At what strain along [110] under uniaxial stress does the volume per atom of MoSi2 (I4/mmm) reach 13.51 Å³, within 0.01 Å³? Calculations with PBE in VASP answer this. Runs are possible only at -0.8, 0, +0.8 and +1.6 %.

The first setting tried is 0 %. It yields 13.58 Å³.

The value so far is too high. Since stretching a crystal usually gives it more volume, the next setting is -0.8 %. It gives 13.51 Å³. That is within the tolerance, so no further run is needed. Total: two runs.